## A target band gap among films that contain tin

Among 13 films that contain tin, I looked for one with a band gap of 0.629 eV, give or take 0.070 eV. Each candidate was calculated separately with PBE in GPAW.

Here is the mean nearest-neighbour distance for each candidate, taken from earlier calculations:

```
candidate          crystal structure                     film  mean nearest-neighbour distance (Å)
Pt3SnPb2(10-10)                    –  11 Å, Sn at the surface                                 2.80
W5Si5Ge3Sn2(100)                   –   8 Å, Sn at the surface                                 2.61
Ti3AlGaSn(001)                     –  14 Å, Sn at the surface                                 2.77
Li2MgGe2Sn(11-20)                R3m                    9.0 Å                                 2.70
CdSnO3(001)                     Pnma                    8.3 Å                                 2.11
GeSnO4(100)                    I-4m2                    5.9 Å                                 1.91
SiSnC2(11-20)                 P6_3mc                    6.7 Å                                 1.91
Si2SnO6(001)                    C2/c                    5.1 Å                                 1.70
TiSnS4(110)                     Imma                    7.6 Å                                 2.40
Sn2PbS3(10-10)                 P-3m1                    7.2 Å                                 2.67
GeSn(10-10)                NiAs type                    7.1 Å                                 2.88
Pd3Sn(111)                Cu3Au type                    9.3 Å                                 2.82
BaSnF6(11-20)                    R-3                    3.8 Å                                 2.08
```

Among films that contain tin, the earlier data show mean nearest-neighbour distance and band gap mostly moving in opposite directions: a larger mean nearest-neighbour distance usually means a smaller band gap. The choice of candidates follows that.

The first candidate is CdSnO3(001), and its band gap comes out at 0.713 eV.

Too high. Moving to a larger mean nearest-neighbour distance, the next candidate is TiSnS4(110) (2.40 Å), which gives 0.626 eV.

It's within the tolerance, so this is the one. Total: two runs.